I wanted to find out which of 14 crystals that contain selenium had an elastic constant C11 of 62.0 GPa, within 1.0 GPa. The candidates were calculated one at a time with RPBE in SIESTA 5.4.2.

From earlier calculations, the mean nearest-neighbour distance of every candidate was already known. These values are listed below.

| candidate | structure | mean nearest-neighbour distance (Å) |
|---|---|---|
| BeCdSeS | P3m1 | 2.3433 |
| MgZnSeS | R3m | 2.4498 |
| ZnSe | zinc blende | 2.5158 |
| MgCd3Se2S2 | P3m1 | 2.6084 |
| Zn2SeS | P-4m2 | 2.4321 |
| Mg2Zn3Cd2Se7 | R3m | 2.5718 |
| Cd2SeS | P-4m2 | 2.6337 |
| CdPb2Se3 | P-3m1 | 3.0471 |
| MgHgTeSe | R3m | 2.7226 |
| ZnHgSeS | R3m | 2.4663 |
| Mg2SeS | P-4m2 | 2.5577 |
| ZnCdSeS | R3m | 2.4638 |
| HgSe | zinc blende | 2.7172 |
| MgSe | zinc blende | 2.6372 |

Earlier results for crystals that contain selenium showed that those with a larger mean nearest-neighbour distance mostly had a lower elastic constant C11, and this was used to guide the choice of candidates.

I started with MgZnSeS, which gave 90.1 GPa.

To bring the value down, a candidate with a larger mean nearest-neighbour distance was needed. The choice was MgHgTeSe, at 2.7226 Å, and its result was 57.2 GPa.

A linear estimate based on the last two results gave a mean nearest-neighbour distance of about 2.6828 Å. The closest remaining candidate, HgSe at 2.7172 Å, gave 53.5 GPa.

Against the rule of thumb, HgSe took the result further from the target. The mean nearest-neighbour distance was clearly not the only thing that counted, and the search went on. To bring the value up, a candidate with a smaller mean nearest-neighbour distance was needed. The choice was Cd2SeS, at 2.6337 Å, and its result was 78.1 GPa.

A linear estimate from the last two results placed the target at a mean nearest-neighbour distance of about 2.6883 Å. The nearest candidate left was MgSe (2.6372 Å), which gave 61.7 GPa.

Since this was close enough to 62.0 GPa, this crystal was the one looked for and the search ended after five runs.